**On the pressure required for a given lattice parameter a of NaTaO3 (Pnma)**

Calculations with PET-OMAD-S+D3(BJ), performed in UPET, are used to determine the pressure at which NaTaO3 (Pnma) attains a lattice parameter a of 5.451 Å, to within 0.004 Å. The set of settings at which calculations were possible is limited to 0, 2, 4, 6 and 8 GPa.

The first calculation, at 0 GPa, gives 5.494 Å.

Given that the present result is too high, and given that pressure usually shortens the lattice parameters, the appropriate next setting is 4 GPa. It gives 5.451 Å.

With this result inside the tolerance, the search is complete after two runs.